The task is to find the biaxial strain in the (0001) plane at which SiH (P-3m1) has a volume per atom of 15.781 Å³, to within 0.030 Å³. The calculations use r2SCAN+D3(BJ) in VASP. Only the following settings are available for runs: -3, -2, -1 and 0 %.

At 0 %, the starting point, the result is 15.948 Å³. Because stretching a crystal usually gives it more volume, a result that is too high points toward −1 %. Running at −1 %, we obtain 15.776 Å³. That is within the tolerance, and the search is complete.